### Controlling the volume per atom of PbSe (rock salt) with the biaxial strain in the (001) plane

Our aim is a volume per atom of 29.6 Å³ for PbSe (rock salt), within 0.1 Å³, by choosing the biaxial strain in the (001) plane. We find the right setting through PET-OMAD-S calculations done with UPET. We are restricted here to a fixed set of settings, namely 0, +0.75, +1.5 and +2.25 %.

At 0 %, the first calculation yields 28.4 Å³.

We know that stretching a crystal usually gives it more volume. With the current value too low, this points to +0.75 % as the next setting, and the run there gives 28.8 Å³.

A straight line through the last two runs reaches the target at about +2.25 %. The nearest setting available is +2.25 %, which gives 29.6 Å³.

This value is close enough to the target, so the search is finished.

The table below lists all the runs described above, in the order in which they were carried out.

```
strain (%)	volume per atom (Å³)
0	28.4
0.75	28.8
2.25	29.6
```